# Finding the biaxial strain in the (0001) plane that gives Ga2TeSe (R3m) a chosen minimum direct gap

Our target is a minimum direct gap of 0.62 eV for Ga2TeSe (R3m), within 0.03 eV. We vary the biaxial strain in the (0001) plane and calculate each setting with PBEsol+D3 in SIESTA. Here the calculation accepts only a few settings, namely -2.25, -1.5, -0.75 and 0 %.

A first calculation at 0 % gives 0.24 eV. Our first choice is the setting at one end of the range, and the result is too low. Only one side is left to search. We continue with -1.5 %, which gives 0.53 eV. The last two runs, joined by a straight line, put the target at about -1.97 %. We take -2.25 % as the nearest setting and find 0.70 eV. No available setting meets the tolerance. The target of 0.62 eV falls between -2.25 % and -1.5 %, of which -2.25 % comes closer with 0.70 eV. Interpolating linearly between them, we expect the target at roughly -1.90 %.